This search looked for a work function of 4.84 eV, within 0.10 eV, among 10 films that contain oxygen. The work function was computed candidate by candidate with PBEsol in VASP 6.6.1. Each candidate's mean nearest-neighbour distance, as obtained in earlier calculations, is given in the following table.

\begin{tabular}{lrrr}
\hline
candidate & crystal structure & film & mean nearest-neighbour distance (Å) \\
\hline
HfTi2N2O(110) & I4mm & 4.3 Å & 2.0972 \\
TaVO4(100) & I-4m2 & 5.8 Å & 1.8937 \\
Ce2O3(0001) & P-3m1 & 17.8 Å & 2.3565 \\
RhO2(110) & rutile & 12.7 Å & 1.9351 \\
La2CuO4(100) & I4/mmm & 7.9 Å & 2.1326 \\
RuO2(100) & P4\_2/mnm & 6.7 Å & 1.9070 \\
FeCoO2(110) & P4/mmm & 8.5 Å & 2.0577 \\
IrWO4(010) & Cmmm & 10.0 Å & 1.9588 \\
Ca2CuO3(010) & Immm & 5.7 Å & 2.0424 \\
NbFeO4(100) & Cmmm & 6.5 Å & 1.8679 \\
\hline
\end{tabular}

Earlier results for films that contain oxygen showed that those with a larger mean nearest-neighbour distance mostly had a smaller work function. This trend guided the choice of candidates. The first calculation, for Ca2CuO3(010), returned 3.77 eV. The result lay below the target. The next candidate, RhO2(110), had a smaller mean nearest-neighbour distance (1.9351 Å) and gave 6.54 eV. From the last two points, a straight line gave about 2.0010 Å for the mean nearest-neighbour distance at the target. IrWO4(010), with 1.9588 Å, was nearest among those left and gave 4.80 eV. It matched 4.84 eV within the tolerance, which identified it as the crystal looked for. The search took three runs.